To find which of 11 crystals of space group P-3m1 has an elastic constant C44 of 66 GPa, within 3 GPa, we run PBEsol calculations in VASP on one candidate at a time. The table below lists the volume per atom of every candidate, taken from earlier calculations.

| candidate | volume per atom (Å³) |
|---|---|
| Hf2CO | 11.86 |
| Y2InN3 | 13.68 |
| BaAg2S2 | 23.03 |
| La2O3 | 15.94 |
| Ge3SeS2 | 19.81 |
| Ti3Al2Mo | 15.62 |
| K2GeF6 | 14.16 |
| ZrNbC2 | 12.46 |
| Zr3C2 | 15.30 |
| CuAgSn2 | 20.33 |
| Cs2NaBr3 | 38.89 |

Earlier results for crystals of space group P-3m1 show that those with a larger volume per atom mostly have a lower elastic constant C44. We use this to guide the choice. First comes Cs2NaBr3: 11 GPa. That is too low, so the next crystal should have a smaller volume per atom: BaAg2S2, with 23.03 Å³. It gives 12 GPa. Since the value is too low, the next candidate has a smaller volume per atom: Hf2CO with 11.86 Å³, giving 100 GPa. Draw a straight line through the last two results: it reaches the target at a volume per atom of about 16.18 Å³. Among those left, La2O3 with 15.94 Å³ is nearest. Its result is 65 GPa. So this is the crystal we wanted, found after four runs.